### A screen of crystals of space group P2/m that contain platinum by mean nearest-neighbour distance

The question is which of 9 crystals of space group P2/m that contain platinum has a mean nearest-neighbour distance of 2.4979 Å, within 0.0100 Å. To answer it, the mean nearest-neighbour distance is calculated with PBE in VASP, one candidate after the other.

For every candidate, the mean atomic mass is known in advance and given below.

```
candidate    mean atomic mass (u)
CoNi2Pt                     92.85
ZrPtP2Cl2                   69.86
Ta12AlAgPt2                168.53
CoPtRu2Si8                  56.74
Al3Pt                       69.01
NiPtRu2                    113.98
Zn3Pt4Ge3                  119.43
TiPd2PtGe2                 100.17
Ni5Pt                       81.42
```

Within crystals of space group P2/m that contain platinum, those with a higher mean atomic mass have mostly shown a larger mean nearest-neighbour distance in earlier results, and this guides the search.

The search begins with Ta12AlAgPt2. Its mean nearest-neighbour distance is 2.6636 Å.

Too high. A lower mean atomic mass should help, so NiPtRu2 (113.98 u) comes next and yields 2.6658 Å.

Contrary to the rule of thumb, NiPtRu2 took the value further from the target. The mean atomic mass is clearly not all that counts, and the search continues. To bring the value down, the search moves to a lower mean atomic mass. With 56.74 u, CoPtRu2Si8 is chosen, and it gives 2.3739 Å.

A linear estimate based on the last two results points to a mean atomic mass of about 81.06 u, and Ni5Pt, the nearest remaining candidate at 81.42 u, yields 2.4974 Å.

That matches the target of 2.4979 Å, so this is the crystal that was sought.